The strain along [010] under uniaxial stress at which FeNiB (Ima2) attains a specified transverse strain

The aim is to find the strain along [010] under uniaxial stress at which FeNiB (Ima2) attains a transverse strain of -0.4 % (tolerance 0.1 %). Calculations with PET-OMat-S in UPET are used to answer this. The admissible settings are limited to -2.4, -1.2, +1.2 and +2.4 %.

At +2.4 %, the initial calculation yields -0.8 %. At this stage the result is too low. It is known that a crystal that is stretched in one direction usually shrinks across it. The search therefore moves to -1.2 %, where the value is 0.4 %. On a linear estimate from the last two runs, about +1.2 % is required. The run at +1.2 %, closest to this, gives -0.4 %. With this result inside the tolerance, the search stops.